# Searching crystals that contain zinc for one with a wanted c-axis Drude plasma energy

You wanted to know which of the 9 crystals that contain zinc has a c-axis Drude plasma energy of 3.189 eV, within 0.300 eV. Since the c-axis Drude plasma energy has to be calculated for one candidate at a time, I ran them one after another with PBEsol in the unnamed plane-wave code.

The following table gives the volume per atom of all the candidates, as found in earlier calculations.

\begin{tabular}{lrr}
\hline
candidate & structure & volume per atom (Å³) \\
\hline
Zn3Pt & P-6m2 & 14.26 \\
ZnPt & P4/mmm & 13.95 \\
BaZn2Ni & R3m & 21.74 \\
Zn3Ni & P4/mmm & 12.71 \\
Y3Zn2Au & P4/mmm & 21.94 \\
CaZn3Ga & I4mm & 18.28 \\
ZnCu & NiAs type & 12.36 \\
LiZnSb & P4/nmm & 20.10 \\
Zn3Ga2 & R-3m & 16.41 \\
\hline
\end{tabular}

Among crystals that contain zinc, a larger volume per atom has mostly gone with a lower c-axis Drude plasma energy in earlier results, which helped decide which candidate to try.

1. To begin with I took CaZn3Ga, which gave 7.129 eV.
2. This was too high, which called for a larger volume per atom. I chose Y3Zn2Au at 21.94 Å³, and the result was 2.934 eV.

This is therefore the crystal the search was meant to find, reached after two runs.